Calculations with PET-OMAD-S in UPET are used to determine the pressure at which the volume per atom of KCaNbWO6 (F-43m) equals 12.372 Å³, within 0.030 Å³. Only a limited set of settings is available for the calculations, namely 0, 2.5, 5, 7.5 and 10 GPa.

The first run, at 10 GPa, gives 11.822 Å³. It is known that pressure lowers the volume per atom. With the current value too low, the setting is therefore moved to 7.5 GPa, and 11.951 Å³ is obtained. A straight-line estimate from the last two runs gives approximately -0.7 GPa. The nearest possible setting, 0 GPa, is taken, and a value of 12.383 Å³ results. This is within the tolerance, and the search is ended.